Searching crystals that contain hafnium for a wanted maximum zone-centre phonon frequency without LO shift

Here we ask which of 13 crystals that contain hafnium comes within 20 cm⁻¹ of a maximum zone-centre phonon frequency without LO shift of 673 cm⁻¹. Calculations with PET-OMat-S in UPET are run for one candidate after another. From earlier calculations, we already know the mean nearest-neighbour distance of each candidate. The table below lists these values.

```
candidate	mean nearest-neighbour distance (Å)
MgHfTlAg (F-43m)	3.007
MgHf (R-3m)	3.055
HfSi5Ge2C4 (Pmm2)	2.053
HfCr2AlN4 (P2/m)	2.084
ZrHfNb2O8 (Pmm2)	2.077
HfNb2Si6 (C222)	2.599
LaHfTaO6 (P312)	2.069
MgHf11Si8 (P4/m)	2.616
ZrHf3CN (Amm2)	2.260
Hf2Ti2N3 (R3m)	2.174
ZrHf4N5 (Immm)	2.256
Hf3VO8 (Cmmm)	2.146
HfVO4 (R-3m)	2.108
```

Among crystals that contain hafnium, a larger mean nearest-neighbour distance usually goes with a lower maximum zone-centre phonon frequency without LO shift, according to earlier results. This helps us decide which candidate to try next. The first candidate is ZrHf4N5, and its maximum zone-centre phonon frequency without LO shift comes out at 512 cm⁻¹. The result is below the target. We therefore move to a smaller mean nearest-neighbour distance and try HfSi5Ge2C4 (2.053 Å), which gives 720 cm⁻¹. From a straight line through the previous two results, the target should sit at a mean nearest-neighbour distance near 2.099 Å. The best match left is HfVO4, whose mean nearest-neighbour distance is 2.108 Å, and it gives 577 cm⁻¹. We are too low, which points to a crystal with a smaller mean nearest-neighbour distance. With 2.069 Å, LaHfTaO6 fits, and it gives 714 cm⁻¹. We are too high, which points to a crystal with a larger mean nearest-neighbour distance. With 2.084 Å, HfCr2AlN4 fits, and it gives 681 cm⁻¹. This crystal matches the target of 673 cm⁻¹, so the search ends after five runs.